**A crystal with a chosen formation energy from among crystals that contain aluminium**

Using VASP with LDA, we calculate the formation energy of 15 crystals that contain aluminium, one at a time, until one reaches -3.1008 eV/atom within 0.1000 eV/atom. Earlier calculations provide the following volumes per atom for the candidates.

| candidate | volume per atom (Å³) |
|---|---|
| TaNbAl2Se8 (C2/m) | 20.96 |
| Al4TeSe2S (R3m) | 24.55 |
| La2AlGaS6 (C2/m) | 20.00 |
| YAlAsP (R3m) | 25.40 |
| Ta4Al11Pt (C222) | 15.30 |
| ZnAl2O4 (spinel) | 9.23 |
| ScAlO3 (R32) | 9.82 |
| AlMo3 (Pm-3n) | 14.68 |
| ScAlGa2In2N6 (P1) | 12.60 |
| LaLuScAlO6 (R3) | 11.37 |
| Al2PdSn2 (P-3m1) | 20.47 |
| Al3Pt (P6_3/mmc) | 15.55 |
| Al2CO (P-6m2) | 10.29 |
| Al4CuPt3 (R3) | 13.94 |
| LaAl2BiO6 (P4/mmm) | 10.42 |

Since earlier results for crystals that contain aluminium mostly pair a larger volume per atom with a higher formation energy, we choose candidates accordingly.

1. The first result, for Al4CuPt3, is -0.8820 eV/atom.
2. The result is above the target. Next is ZnAl2O4, with a smaller volume per atom of 9.23 Å³, giving -3.0493 eV/atom.

This crystal is the one we were looking for, and the search ends here after two runs.